# Share of K replaced by Rb and the longitudinal speed of sound of KI (rock salt): locating a target value

The task is to find the share of K replaced by Rb at which KI (rock salt) has a longitudinal speed of sound of 2.302 km/s. A deviation of 0.010 km/s is allowed. Each run is a calculation with PBEsol, done in VASP 6.6.1. The runs can be done at 0, 25, 75 and 100 %. No other settings are possible.

At 25 %, the first calculation gives 2.440 km/s. The value is above the target. We do not yet know the direction. A second run at 0 % gives 2.520 km/s. Draw a straight line through the last two results. It meets the target near 68 %. We run at 75 %, the closest setting. The result is 2.297 km/s. This meets the target of 2.302 km/s within the tolerance. The search took three runs.

All runs so far are collected in the following table, in order.

| share replaced (%) | longitudinal speed of sound (km/s) |
|---|---|
| 25 | 2.440 |
| 0 | 2.520 |
| 75 | 2.297 |